Our question: at what share of N replaced by C does the density of ZrN (rock salt) reach 6.90 g/cm³, within 0.03 g/cm³? We answer it with PBEsol calculations in VASP 6.6.1. The answer must come from the settings we can actually run. Those are 0, 25, 50, 75 and 100 %, and only those.

Our starting point is 100 %. There the value is 6.73 g/cm³. We started at the extreme setting. The value was too low. So we can only move in one direction, and 75 % comes next. It gives 6.88 g/cm³. This is within the tolerance, and the search ends. In total we made two runs.